### Dependence of the volume per atom of Ta3Mn3Sb2 (Pmm2) on biaxial strain in the (010) plane

Calculations with UPET 0.3.1 at the PET-OMat-S level are used to find the biaxial strain in the (010) plane at which Ta3Mn3Sb2 (Pmm2) has a volume per atom of 16.281 Å³ ± 0.060 Å³. The data set contains runs at -2.4, -1.2, 0, +1.2 and +2.4 % and at no other settings.

At 0 %, the first calculation yields 16.848 Å³. The current value is too high. Since stretching a crystal usually gives it more volume, the next setting is -1.2 %, which gives 16.562 Å³. The last two runs, joined by a straight line, give an estimate of -2.4 %. At -2.4 %, the nearest setting available, the result is 16.317 Å³. This value meets the target within the tolerance, and the search is finished after three runs.